For LaS (rock salt), the share of S replaced by Se is varied until the lattice parameter a reaches 5.886 Å within 0.010 Å, with each run calculated by PBE in Quantum ESPRESSO 7.5. At settings other than 0, 25, 50, 75 and 100 %, no runs could be done.

The search begins at 25 %, and the result there is 5.942 Å.

The value is too high. Since a single run does not show the direction, a second run follows at 50 %, giving 5.999 Å.

From a straight line through the last two runs, the target should be reached near 0 %. The run at 0 %, the nearest available setting, gives 5.882 Å.

With 5.882 Å at 0 %, the target is met after three runs.